### Adjusting the biaxial strain in the (100) plane to set the density of Ga2AsP (Cm)

The question here is which biaxial strain in the (100) plane brings the density of Ga2AsP (Cm) to 4.88 g/cm³ within 0.01 g/cm³, and we address it with LDA in GPAW. Runs were possible at -3, -2, -1 and 0 % and at no other settings, which limits the question to these points.

Starting at -2 %, the calculation returns 4.95 g/cm³.

The value so far was too high. Because stretching a crystal usually lowers its density, the next run used -1 %, which gave 4.88 g/cm³.

The value is therefore acceptable, and the search concludes after two runs in total.